Among 10 crystals that contain arsenic, I want one whose mean nearest-neighbour distance is 2.4859 Å, within 0.0200 Å. I run WC in SIESTA, one candidate after another.

Each candidate with its known mean atomic mass:

| candidate | structure | mean atomic mass (u) |
|---|---|---|
| AlGa2As2N | P3m1 | 55.05 |
| GaSb2AsP2 | Imm2 | 75.02 |
| Ga4As3F3 | Cm | 56.07 |
| GaInAsN | R3m | 68.37 |
| Ga2AgAsSe2 | I-4m2 | 80.03 |
| Ga2InAs2P | P3m1 | 72.51 |
| AlInAs2 | I-42d | 72.91 |
| KMgZn3AsO3 | Amm2 | 42.50 |
| GaInAs2 | R3m | 83.60 |
| FeAsS | P2_1/c | 54.28 |

My choice follows earlier results for crystals that contain arsenic, in which the mean nearest-neighbour distance is mostly larger where the mean atomic mass is higher.

Ga4As3F3 comes first. It gives 2.1427 Å. That is below the target. Next is Ga2AgAsSe2, with a higher mean atomic mass of 80.03 u. Result: 2.4906 Å. This is the crystal I was looking for.